Here the maximum zone-centre phonon frequency without LO shift of RbPb2PBr2 (P-6m2) should come out at 215.37 cm⁻¹, within 2.00 cm⁻¹. The unknown is the biaxial strain in the (0001) plane. We search for it with PBE runs in VASP 6.6.1. The available settings are -2, -1, 0, +1 and +2 %. No others can be run.

At 0 %, the starting point, the value is 200.46 cm⁻¹. That is too low. A second point is needed to see the trend. At +1 % the value is 191.50 cm⁻¹. A straight line through the last two runs reaches the target at about −1.7 %. The nearest setting available is −2 %. It gives 214.76 cm⁻¹. This is within the tolerance, so the search ends.